We seek the share of Se replaced by O for which the maximum zone-centre vibration frequency of ZnSe (zinc blende) equals 206 cm⁻¹ within 20 cm⁻¹. The calculations are done with PBEsol using VASP. Runs were possible only at the settings 0, 25, 75 and 100 %.

At 25 %, the calculation yields 368 cm⁻¹.

The value is too high. A single run cannot show the trend, so we also run at 0 %. That gives 213 cm⁻¹. The result falls within the tolerance. In total, the search took two runs.